Which of 10 crystals of the CsCl type has a lattice parameter a of 2.93 Å, within 0.04 Å? I calculated the lattice parameter a for one candidate at a time, using CHGNet 0.3.0 in the chgnet package. For every candidate, the mean atomic mass is known in advance:

<table>
<tr><th>candidate</th><th>mean atomic mass (u)</th></tr>
<tr><td>GaCo</td><td>64.3</td></tr>
<tr><td>LaAg</td><td>123.4</td></tr>
<tr><td>RuSi</td><td>64.6</td></tr>
<tr><td>GaNi</td><td>64.2</td></tr>
<tr><td>BaCd</td><td>124.9</td></tr>
<tr><td>TiCo</td><td>53.4</td></tr>
<tr><td>AlCo</td><td>43.0</td></tr>
<tr><td>LiPd</td><td>56.7</td></tr>
<tr><td>FeRh</td><td>79.4</td></tr>
<tr><td>LiAg</td><td>57.4</td></tr>
</table>

In earlier results for crystals of the CsCl type, the lattice parameter a was mostly larger where the mean atomic mass was higher. I took this as the guide for the search.

I started with GaCo. Its lattice parameter a comes out as 2.88 Å. Below the target. RuSi has a higher mean atomic mass, 64.6 u, and gives 2.94 Å. That meets the target of 2.93 Å, and the search stops after two runs.